Here we go through 12 crystals of space group R3m, calculating the longitudinal speed of sound of one at a time with LDA in VASP, until one reaches 4.77 km/s within 0.20 km/s.

Below, each candidate is shown with its mean atomic mass, which is known beforehand.

| candidate | mean atomic mass (u) |
|---|---|
| B2PN | 16.65 |
| AlB3As2P2 | 33.90 |
| GeS | 52.34 |
| ScZnAlO4 | 28.76 |
| Zn3CdSe3S | 72.19 |
| CdPbTeSe | 131.55 |
| ScZnInO4 | 41.31 |
| Mg2SeS | 39.91 |
| AlIn4As2P3 | 72.90 |
| Al2AsP | 39.96 |
| Be3CdSe3S | 51.05 |
| Cd2SeS | 83.96 |

For crystals of space group R3m, earlier results suggest that as the mean atomic mass rises, the longitudinal speed of sound tends to fall. That helps in choosing which candidate to try.

The search begins with Cd2SeS. Its calculated longitudinal speed of sound is 3.96 km/s.

The result is below the target. Next is AlIn4As2P3, with a lower mean atomic mass of 72.90 u, which gives 4.82 km/s.

The search ends with AlIn4As2P3, which gives 4.82 km/s. This took two runs.